This search asks at which biaxial strain in the (001) plane Zn3CdSeS3 (Pm) reaches a volume per atom of 21.41 Å³, within 0.03 Å³. Quantum ESPRESSO 7.5 with PBEsol supplies the values. Only the settings 0, +0.5, +1 and +1.5 % are available for a run, and the search stays within them.

A first run at 0 % returns 21.24 Å³. At this point the value is too low. The next run uses +0.5 %, because stretching a crystal usually gives it more volume, and it gives 21.35 Å³. From a straight line through the last two points, the target lies at about +0.77 %. The nearest setting, +1 %, gives 21.48 Å³. The target of 21.41 Å³ lies between the results for +0.5 % and +1 %, two neighbouring settings, but neither result falls within the tolerance. The closest is +0.5 %, with 21.35 Å³. A straight line between the two results reaches the target at about +0.73 %.